Among 10 crystals of space group R3m, the one with a mean nearest-neighbour distance of 2.783 Å, within 0.040 Å, is sought. Candidates are calculated one after another with PBEsol, using the unnamed plane-wave code.

The following table gives the known mean atomic mass of every candidate.

\begin{tabular}{lr}
\hline
candidate & mean atomic mass (u) \\
\hline
ZnInPTe & 84.7 \\
La3AgIr8 & 171.9 \\
In4As2PN & 81.8 \\
Si3GePbC5 & 42.4 \\
Fe3PO7 & 28.2 \\
AsP & 52.9 \\
BSbN2 & 40.1 \\
CaAsCN & 35.3 \\
AlGaIn2Sb4 & 101.7 \\
MgTe & 76.0 \\
\hline
\end{tabular}

The choice was guided by a trend found in earlier results for crystals of space group R3m: where the mean atomic mass is higher, the mean nearest-neighbour distance is mostly larger as well.

Si3GePbC5 is calculated first and gives 1.920 Å. Since the result is too low, AlGaIn2Sb4 is chosen next for its higher mean atomic mass of 101.7 u. Its calculated value is 2.699 Å. The value falls short of the target. The next candidate therefore has a higher mean atomic mass: La3AgIr8, at 171.9 u, which gives 2.772 Å. Its value lies within the tolerance, and it is thus the crystal sought.